Sought is a crystal among 10 crystals that contain magnesium whose density lies within 0.05 g/cm³ of 1.86 g/cm³. Calculations use PBE in VASP 6.6.1, one candidate after another. The table gives the known mean atomic mass of the candidates:

```
candidate           mean atomic mass (u)
Mg6ZrN (Pm-3)                         31
Mg5SiN2 (P6/mmm)                      22
Mg3Be (Fm-3m)                         20
Mg2B3 (P-6m2)                         16
Mg3O2 (R-3c)                          21
Mg4BrO3 (P-43m)                       28
MgH (P6_3/mmc)                        13
Mg3Te (P6/mmm)                        50
MgZn2TeSe2 (P-3m1)                    73
Mg7O (P6/mmm)                         23
```

For crystals that contain magnesium, earlier results suggest that a higher mean atomic mass mostly comes with a higher density. The candidates are picked with this in mind.

1. The search begins with Mg6ZrN, which gives 2.54 g/cm³.
2. Above the target: a lower mean atomic mass is needed, and Mg3Be, at 20 u, gives 1.83 g/cm³.

That matches the target of 1.86 g/cm³, and the search stops after two runs.